Among 13 crystals of space group P-6m2 that contain gallium, one with an elastic constant C44 of 11.32 GPa (tolerance 2.00 GPa) is wanted. Candidates are calculated singly with SevenNet-0 in SevenNet. The mean nearest-neighbour distance of each candidate is known from earlier calculations:

```
candidate   mean nearest-neighbour distance (Å)
LaGaHg                                    2.975
Gd2GaAu2P                                 2.765
GaInBi2O6                                 2.119
Sc2AlGaO6                                 1.954
Mn4AlGaC2                                 2.126
Y2GaInO6                                  2.086
Na2GaBC2                                  2.158
Gd2GaAu2Sb                                2.855
La2ScGaO6                                 2.091
Zr4AlGaC2                                 2.488
AlGaIn2Se6                                2.601
LaZnGa                                    2.849
AlGaIn2S6                                 2.460
```

In earlier results for crystals of space group P-6m2 that contain gallium, the elastic constant C44 is mostly lower where the mean nearest-neighbour distance is larger. The search relies on this within these crystals.

First, Y2GaInO6 is calculated, giving an elastic constant C44 of 72.89 GPa. Since the value is too high, we choose LaZnGa, whose mean nearest-neighbour distance is larger at 2.849 Å. The result is 11.57 GPa. This crystal meets the target of 11.32 GPa within tolerance, so the search stops.